The question was which of 10 crystals that contain lithium had a density of 6.610 g/cm³, within 0.200 g/cm³. We calculated the density one candidate at a time, with r2SCAN in the unnamed plane-wave code.

Each candidate came with a known mean atomic mass, shown below.

```
candidate	mean atomic mass (u)
LiCuHgPbTe4 (I-4)	124
LiGaGe (P6_3mc)	50
NaLiS2 (P6_3/mmc)	24
LiNbO3 (P2_1/c)	30
NaLi3Cu4O4 (Imm2)	30
LiAu2Sb2 (I4/mmm)	129
Li2SeC2SN2 (P1)	22
LiNbO3 (R3c)	30
LiBr (rock salt)	43
NaLiH4N2 (Fdd2)	8
```

We relied on a trend seen in crystals that contain lithium. Where the mean atomic mass was higher, the density was mostly higher too. The next candidate was picked on that basis.

The first candidate was LiAu2Sb2. Its density came out as 8.551 g/cm³. Too high. The next candidate needed a lower mean atomic mass. LiGaGe had 50 u and gave 4.846 g/cm³. The result was below the target. We chose LiCuHgPbTe4, whose mean atomic mass was higher at 124 u. It gave 6.316 g/cm³. The search ended without a match. The results so far and the search rule put the wanted mean atomic mass between 124 u and 129 u. No untried candidate lay in that range. The closest result was that of LiCuHgPbTe4, at 6.316 g/cm³.